# Setting the band gap of HfSnO3 (R-3): a search over biaxial strain in the (0001) plane

HfSnO3 (R-3): the biaxial strain in the (0001) plane is sought at which the band gap equals 2.07 eV within 0.02 eV. Runs use rev-vdW-DF2 in Quantum ESPRESSO. The available settings are limited to -4.5, -3, -1.5 and 0 %.

Run 1 at 0 % yields 2.31 eV. Run one sat at the edge of the available settings and came out too high. With one side left to search, -1.5 % is next. Result: 2.19 eV. By a linear estimate the target lies at about -3.0 %. The next run is at the nearest available setting, -3 %: 2.06 eV. This meets the target of 2.07 eV within tolerance, so no further runs are needed.